We search for the biaxial strain in the (0001) plane that brings the volume per atom of Ga3InSe3S (P3m1) to 25.2 Å³ ± 0.1 Å³. All runs use r2SCAN+D3(BJ) in VASP 6.6.1. Calculations can be done at -1, 0, +1 and +2 % only.

A first calculation at 0 % yields 24.9 Å³.
The current result is too low. It is known that stretching a crystal usually gives it more volume. This points to +1 %, which gives 25.2 Å³.
That is close enough to 25.2 Å³. No further runs are needed.